Adjusting biaxial strain in the (0001) plane to reach a target density for SiC (R3m)

To identify the biaxial strain in the (0001) plane giving a density of 2.971 g/cm³ (tolerance 0.010 g/cm³) for SiC (R3m), we performed PET-OMAD-S calculations in UPET at several settings. Runs are available at 0, +1.5, +3 and +4.5 % and at no other settings.

We began at 0 %, which yields 3.217 g/cm³.
The current value is too high. As stretching a crystal usually lowers its density, the appropriate next setting is +1.5 %, and this yields 3.132 g/cm³.
A linear estimate based on the last two points places the target near +4.3 %. We therefore ran at +4.5 %, the closest setting available, and obtained 2.972 g/cm³.
This lies within the tolerance, and the search ends here.